## Steering the lattice parameter b of Zr3Ta4C7 (C2/m) with the share of C replaced by P

The lattice parameter b of Zr3Ta4C7 (C2/m) should come to 3.239 Å, within 0.002 Å. The question is which share of C replaced by P achieves this, and PBEsol calculations in VASP settle it. The calculations could be run only at 0, 4.76, 7.14 and 14.29 %.

At 4.76 %, the first calculation yields 3.223 Å. This falls short of the target. With only one run, the right direction is unknown. A second run at 0 % gives 3.201 Å. By a linear estimate, the target lies near 8.2 %. The next run uses the closest setting, 7.14 %. It returns 3.239 Å. This meets the target closely enough, and the search ends.